Calculations with MACE-MPA-0+D3(BJ) in MACE 0.3.16 are used to find out at which pressure the lattice parameter c of Si2GeSnO8 (P3) equals 9.194 Å, within 0.004 Å. Only the following settings are available for runs: 0, 2, 4, 6 and 8 GPa.

A first calculation at 2 GPa yields 9.239 Å. The value so far is too high. Since pressure usually shortens the lattice parameters, the next setting should be 6 GPa. The run at 6 GPa gives 9.193 Å.

Since this is within the tolerance, the search is finished after two runs. For the exact value of 9.194 Å, interpolation between the runs gives a setting of about 5.91 GPa.